Task: find the strain along [11-20] under uniaxial stress that brings the volume per atom of K3SbSe4 (R3c) to 31.181 Å³. The result may deviate by 0.020 Å³. We compute with PET-OMat-S+D3(BJ) in UPET 0.3.1. We can run the calculation at -1.5, -0.75, 0, +0.75 and +1.5 %, and at no other setting.

The search begins at −1.5 %. This gives 31.038 Å³. The value so far is too low. We know that stretching a crystal usually gives it more volume. The next setting is therefore 0 %. It gives 31.130 Å³.

The linear estimate from the last two runs is about +0.83 %. We run the nearest setting, +0.75 %. The result is 31.236 Å³. No available setting meets the target of 31.181 Å³. It falls between the results for 0 % and +0.75 %. These two settings are neighbours. Neither is close enough. The nearer one is 0 % at 31.130 Å³. Linear interpolation puts the target near +0.36 %.